## Crystals of space group R3m that contain sulfur: looking for a chosen band gap

The aim is a crystal with a band gap of 1.37 eV, within 0.04 eV, chosen from 10 crystals of space group R3m that contain sulfur. Candidates are calculated one by one with PBEsol in FLEUR MaX-R8.1. The crystal structures had been relaxed beforehand with a different method, PBE.

For every candidate the mean atomic mass is known in advance, as the following table shows.

```
candidate,mean atomic mass (u)
ZnCdSeS,72.2
Mg2TeS,52.1
Zn2SeS,60.4
MgPbSeS,85.6
SnPbTeS,121.4
CuSbSO,58.3
Zn2TeS,72.6
CdHgSeS,106.0
Cd5SeS4,76.9
CrAgSeS,67.7
```

For crystals of space group R3m that contain sulfur, I know from earlier results that the band gap mostly falls as the mean atomic mass rises. Where I need a smaller band gap, I pick a candidate whose mean atomic mass is higher. The first candidate is CdHgSeS. It gives 0.00 eV. Too low, then. I move to Mg2TeS, whose mean atomic mass is lower at 52.1 u, and get 1.34 eV. With 1.34 eV, Mg2TeS meets the target. I needed two runs to get there.